Which of the point defects in crystals that contain silicon has the maximum gap near the Fermi level we want

Here the search runs over 13 point defects in crystals that contain silicon: the aim is a maximum gap near the Fermi level of 1.39 eV, within 0.20 eV, and each candidate is calculated on its own with LDA in Quantum ESPRESSO 7.5. Previous calculations supply the distance to the site's neighbours of all the candidates, gathered in the table below.

| candidate | crystal structure | defect | mean distance to neighbours (Å) |
|---|---|---|---|
| SiO2 | rutile | Sn-doped, cell of 24 atoms | 1.9662 |
| SiC | R3m | N-doped, cell of 40 atoms | 1.9012 |
| Si2CO6 | C2 | B-doped, cell of 36 atoms | 1.4437 |
| Zr2SiGeO8 | I-4 | Hf-doped, cell of 24 atoms | 2.1734 |
| TiSi2O6 | C222 | 16.7% F | 1.7426 |
| SnSiO4 | Cmmm | Sb-doped, cell of 24 atoms | 2.0715 |
| Si3N4 | P6_3/m | O-doped, cell of 28 atoms | 1.7876 |
| Si3Ge | C2/m | 25% P | 2.3453 |
| SiGe | Pmm2 | As-doped, cell of 24 atoms | 2.4473 |
| TiSiO4 | Cmmm | Ta-doped, cell of 24 atoms | 1.9608 |
| In2Si2O7 | C2/m | 14.3% N | 1.6636 |
| Si3SnO8 | Cmmm | 12.5% N | 1.8576 |
| Si3Ge3N8 | Pm | C-doped, cell of 28 atoms | 1.8370 |

Previous results for point defects in crystals that contain silicon suggest a useful rule: where the distance to the site's neighbours is larger, the maximum gap near the Fermi level is mostly smaller. The search makes use of this.

We start with B-doped Si2CO6, which gives 6.23 eV. That is too high, so the next candidate should have a larger distance to the site's neighbours: Sb-doped SnSiO4, with 2.0715 Å. It gives 1.39 eV. This crystal is the one the search set out to find.